We look for a crystal among 10 crystals that contain phosphorus whose effective electron mass is 0.228 mₑ, to within 0.010 mₑ. Each candidate is calculated in turn, using PBE+D3 in SIESTA. The geometries used here come from an earlier relaxation with PBEsol. The table below gives the band gap of each candidate, taken from earlier calculations.

| candidate | band gap (eV) |
|---|---|
| Al3In2As4P (Imm2) | 0.98 |
| Al2Ga2InP5 (Imm2) | 1.44 |
| Al3In2As3P2 (Imm2) | 1.03 |
| AlGa2As2P (P1) | 1.40 |
| Al3In2As2P3 (Cm) | 1.10 |
| Ga3SbAsP (Cm) | 0.34 |
| Ga3AsP2 (P3m1) | 1.34 |
| Ga3SbAsP (Imm2) | 0.44 |
| Ga6SbAs2P3 (Cm) | 0.34 |
| Al3Ga2As3P2 (Imm2) | 1.45 |

Among crystals that contain phosphorus, a larger band gap mostly goes with a larger effective electron mass. The search uses this rule to choose the next candidate. We start with Ga6SbAs2P3. The calculation gives 0.103 mₑ. The value is below the target. The next candidate needs a larger band gap. Al3In2As4P has 0.98 eV and gives 0.088 mₑ. For Al3In2As4P, the result went the wrong way. The band gap alone does not determine the outcome. Since the result is too low, we move to Al3Ga2As3P2, whose band gap of 1.45 eV is larger. Its result is 0.234 mₑ. This crystal fulfils the target of 0.228 mₑ. The search is complete.